To find which of 14 crystals with the rock-salt structure has a minimum direct gap of 2.547 eV within 0.100 eV, calculations with PBEsol in FLEUR were carried out candidate by candidate. The geometries were taken from an earlier relaxation with PBE. The following table gives the known mean atomic mass of every candidate.

```
candidate	mean atomic mass (u)
LiF	13.0
LiCl	21.2
RbH	43.2
MgS	28.2
NaH	12.0
KF	29.0
TlBr	142.1
CaS	36.1
TlCl	119.9
SrO	51.8
SrS	59.8
SrSe	83.3
AgCl	71.7
NaCl	29.2
```

In the search, use was made of the tendency, seen in earlier results for crystals with the rock-salt structure, of a higher mean atomic mass to go mostly with a smaller minimum direct gap.

A value of 2.163 eV was obtained for the first candidate, TlBr. A crystal with a lower mean atomic mass was needed after this low value, and TlCl, at 119.9 u, was calculated, giving 2.412 eV. Too low a result led to the choice of a crystal with a lower mean atomic mass, namely AgCl (71.7 u), which yielded 2.758 eV. Too high a result led to the choice of a crystal with a higher mean atomic mass, namely SrSe (83.3 u), which yielded 2.707 eV. A mean atomic mass between 83.3 u and 119.9 u was indicated for the wanted crystal by the results obtained so far and by the rule that guided the search. No remaining candidate has a mean atomic mass within that range, and the search was concluded with no crystal found after four runs. The closest value among the crystals examined was 2.412 eV, for TlCl.